I ran PBE in CP2K to find the pressure at which Ce3Ga (Cu3Au type) reaches a density of states near the Fermi level of 2.908 states/eV per atom. The tolerance was 0.006 states/eV per atom. The crystal structures had been relaxed beforehand with LDA, a different method from the one used here. The runs are limited to 0, 0.5, 1, 1.5 and 2 GPa.

Starting at 1 GPa, I got 2.891 states/eV per atom. That is too low. One run doesn't show which way to go, so I made a second one at 1.5 GPa. It gives 2.860 states/eV per atom. The linear estimate from the last two runs is about 0.73 GPa. I used 0.5 GPa, the closest setting, and got 2.923 states/eV per atom. The target of 2.908 states/eV per atom lies between the results for 0.5 GPa and 1 GPa. These two are neighbouring settings. Neither result is within the tolerance. The closer one is 0.5 GPa, with 2.923 states/eV per atom. A straight line between the two results would reach the target at about 0.73 GPa.

For reference, this is the full list of runs in order.

| pressure (GPa) | DOS within 0.2 eV of the Fermi level (states/eV per atom) |
|---|---|
| 1 | 2.891 |
| 1.5 | 2.860 |
| 0.5 | 2.923 |